We want to find the share of Cd replaced by Zn at which CdAu (R-3m) has a density of 13.991 g/cm³, give or take 0.004 g/cm³. The runs use PBEsol in VASP 6.6.1. Only the settings 0, 25, 50 and 75 % can be computed, and the search is restricted to these values.

The first run, at 75 %, gives 13.944 g/cm³.

Since the first run, at the very edge of the range, fell short of the target, the search could only move one way. The run at 25 % followed and returned 13.989 g/cm³.

The result lies within the tolerance, which completes the search after two runs.